## Screening crystals of space group I4/mmm that contain oxygen for a chosen Young's modulus

The search covers 9 crystals of space group I4/mmm that contain oxygen, looking for a Young's modulus of 113 GPa within 3 GPa, and each candidate is calculated individually with SevenNet-0 in SevenNet 0.13.0.

For each candidate, the mean nearest-neighbour distance is known from previous calculations and is shown below.

```
candidate      mean nearest-neighbour distance (Å)
Sr4As2O                                     2.7599
Zr2N2O                                      2.0637
Ba3V2O7                                     2.1669
CaSc2CO2                                    2.2394
Ba4Zr2Hf2S11O                               2.5858
Sr4P2O                                      2.6970
Sr4Bi2O                                     2.8920
Mg5Cu2O7                                    2.1039
Sr4Sb2O                                     2.8643
```

In earlier results for crystals of space group I4/mmm that contain oxygen, those with a larger mean nearest-neighbour distance have mostly had a lower Young's modulus, and this guides the choice here.

The search begins with Mg5Cu2O7, for which the Young's modulus is 164 GPa. The result is too high, so a crystal whose mean nearest-neighbour distance is larger comes next. That is Ba4Zr2Hf2S11O (2.5858 Å), which gives 83 GPa. As the result lies below the target, the search continues with CaSc2CO2, where the mean nearest-neighbour distance is smaller at 2.2394 Å, and obtains 111 GPa. This crystal fits the requirement, so no further candidates need to be checked.